Which of 10 films that contain tellurium had an electron affinity of 3.814 eV, within 0.030 eV? The electron affinity was calculated for one candidate at a time with PBE in SIESTA 5.4.2. Before these calculations, the crystal structures had been relaxed with PBEsol. The table below shows the band gap for every candidate, taken from earlier calculations.

```
candidate             crystal structure                     film  band gap (eV)
MgHg4Te5(100)                     I-4m2                    4.6 Å           1.75
Zn5Te2S3(100)                        C2                    4.5 Å           2.51
AlCuTe2(11-20)                     P3m1                    8.5 Å           0.98
MgHgTeSe(11-20)                     R3m                    4.4 Å           2.19
Pb3Te2Se(001)                      Immm                   20.1 Å           0.16
Lu2Tl5Bi3Te10(11-20)                  –  11 Å, Lu at the surface           0.43
NbBiTe4(100)                     Pmn2_1                    3.8 Å           1.45
Zn2TeS(11-20)                       R3m                    8.1 Å           2.20
GeTe(11-20)                         R3m                   10.4 Å           0.60
HfGeTe4(110)                     Cmc2_1                    7.7 Å           0.62
```

Among films that contain tellurium, a larger band gap had mostly gone together with a smaller electron affinity in earlier results. The search made use of this.

1. First came HfGeTe4(110), and its electron affinity turned out to be 4.105 eV.
2. With the result too high, the next pick was NbBiTe4(100), whose band gap was larger at 1.45 eV. It gave 3.829 eV.

This crystal met the target, and the search ended there.